Task: find the share of Hf replaced by Nb at which the volume per atom of ZrHfZn2 (P4mm) reaches 18.229 Å³, within 0.060 Å³. Calculations with PBE in VASP answer this. At 0, 33.3, 66.7 and 100 % a run is possible, and at no other setting.

Starting at 100 % yields 17.472 Å³. Already at an end of the range, the first run gave a value that is too low. That leaves settings on one side only. Next is 66.7 %, which gives 17.850 Å³.

Drawing a straight line through the last two results puts the target at about 33 %. The run at 33.3 %, the nearest setting, gives 18.235 Å³. That is within the tolerance of the target, so the search ends.

Every run mentioned so far is collected in the following table, first to last.

<table>
<tr><th>share replaced (%)</th><th>volume per atom (Å³)</th></tr>
<tr><td>100</td><td>17.472</td></tr>
<tr><td>66.7</td><td>17.850</td></tr>
<tr><td>33.3</td><td>18.235</td></tr>
</table>